At which biaxial strain in the (0001) plane does the minimum direct gap of ScInN2 (R-3m) come to 3.425 eV, within 0.020 eV? This is determined here by calculations with HSE03, carried out in the unnamed plane-wave code. The crystal structures used here had been relaxed beforehand with PBEsol. Runs can be performed at -1.6, -0.8, 0, +0.8 and +1.6 %, and at no settings in between.

The first run, at 0 %, gives 3.579 eV. The first value lies above the target, but with only one point the direction is unclear. A second run at +0.8 % gives 3.433 eV. The result lies within the tolerance, and the search is complete after two runs.